Which of 11 crystals that contain titanium reaches a mean nearest-neighbour distance of 2.159 Å, within 0.040 Å? To answer this, the mean nearest-neighbour distance is calculated with revPBE in Quantum ESPRESSO 7.5, one candidate after another. The mean atomic mass of each candidate is already known and is listed in the table below.

| candidate | structure | mean atomic mass (u) |
|---|---|---|
| Ba2HfTiO6 | Amm2 | 60 |
| TiO2 | P4_2/mnm | 27 |
| TiTaCu2 | Pmmm | 89 |
| TiCoSb | half-Heusler | 76 |
| TiRh | CsCl type | 75 |
| TiC | rock salt | 30 |
| TiO2 | P3_221 | 27 |
| BaTiO3 | R3m | 47 |
| TiNbCu2 | Pmmm | 67 |
| TiNbCN | P3m1 | 42 |
| TiSi2O6 | C2 | 22 |

Earlier results for crystals that contain titanium show that those with a higher mean atomic mass mostly have a larger mean nearest-neighbour distance, and this trend guides the choice of candidates.

1. The first candidate is TiTaCu2, and its mean nearest-neighbour distance is calculated to be 2.733 Å.
2. The result is too high, so a candidate with a lower mean atomic mass is needed, and BaTiO3, at 47 u, gives 2.049 Å.
3. A linear estimate from the two latest results gives a mean atomic mass of about 54 u for the target, and Ba2HfTiO6, which at 60 u comes nearest among the remaining crystals, gives 2.149 Å.

The target is met by Ba2HfTiO6, whose value of 2.149 Å was reached after three runs.